Which of 12 crystals of three elements has a formation energy of -0.4326 eV/atom, within 0.1000 eV/atom? The formation energy is calculated for one candidate at a time, with SevenNet-l3i5 in SevenNet 0.13.0. The table below gives the known mean atomic mass of each candidate.

\begin{tabular}{lr}
\hline
candidate & mean atomic mass (u) \\
\hline
Pb3Te2S (P-3m1) & 151.48 \\
MgZnSe2 (R-3m) & 61.91 \\
SrZn2Ge2 (I4/mmm) & 72.73 \\
Ti3VN4 (Pm-3m) & 31.32 \\
Co2NiPt (Amm2) & 92.91 \\
NaLi2F3 (P2/m) & 15.64 \\
BaPbO3 (cubic perovskite) & 78.51 \\
InAuO (P-42m) & 109.26 \\
LuYO3 (R-3c) & 62.37 \\
Ga2Cd3Pt3 (Pmm2) & 132.74 \\
AlGa3Sb4 (Pc) & 90.40 \\
CoPdGe (P-62m) & 79.33 \\
\hline
\end{tabular}

The rule for crystals of three elements is simple. A higher mean atomic mass mostly comes with a higher formation energy. So mean atomic mass guides the search.

The first candidate is Co2NiPt. Its formation energy comes out as -0.0790 eV/atom. That is too high. So a crystal with a lower mean atomic mass is next: CoPdGe, with 79.33 u. It gives -0.3252 eV/atom. A straight line through the last two results puts the target at a mean atomic mass of about 73.41 u. Of those left, SrZn2Ge2 comes nearest, with 72.73 u. It gives -0.3714 eV/atom. So this is the crystal we wanted. It meets -0.4326 eV/atom.